# Which of the crystals of space group I4mm has the desired bulk modulus?

Which of the 13 crystals of space group I4mm has a bulk modulus within 9.00 GPa of 67.74 GPa? I calculated the candidates in turn with SevenNet-0, using SevenNet.

The table below gives the volume per atom of the candidates, taken from earlier calculations.

<table>
<tr><th>candidate</th><th>volume per atom (Å³)</th></tr>
<tr><td>Sr3ZrRuO7</td><td>14.640</td></tr>
<tr><td>HfTa2Nb2N5</td><td>11.137</td></tr>
<tr><td>BaFe2AsP</td><td>19.078</td></tr>
<tr><td>CaLaAlO4</td><td>12.316</td></tr>
<tr><td>KCo2SbAs</td><td>21.661</td></tr>
<tr><td>SrTi2PbO6</td><td>12.951</td></tr>
<tr><td>Th4SeS3O4</td><td>18.361</td></tr>
<tr><td>HfPtBi</td><td>23.101</td></tr>
<tr><td>NiCuRh</td><td>12.434</td></tr>
<tr><td>ZrHfTiN3</td><td>11.304</td></tr>
<tr><td>CoNiRuSi6</td><td>13.837</td></tr>
<tr><td>VSiGe</td><td>13.746</td></tr>
<tr><td>GdMn2AlAs</td><td>16.752</td></tr>
</table>

Earlier results for crystals of space group I4mm show that those with a larger volume per atom mostly have a lower bulk modulus, and this is used to guide the choice of candidates.

For the first candidate, VSiGe, the bulk modulus comes out as 169.95 GPa. The value is too high. Moving to a larger volume per atom, the next candidate was Th4SeS3O4, with 18.361 Å³, and it gave 120.38 GPa. That is too high, so the next candidate should have a larger volume per atom: KCo2SbAs, at 21.661 Å³. It gave 40.06 GPa. That is too low, so the next candidate should have a smaller volume per atom: BaFe2AsP, at 19.078 Å³. It gave 65.08 GPa. That matches the target of 67.74 GPa, so this crystal is the one looked for.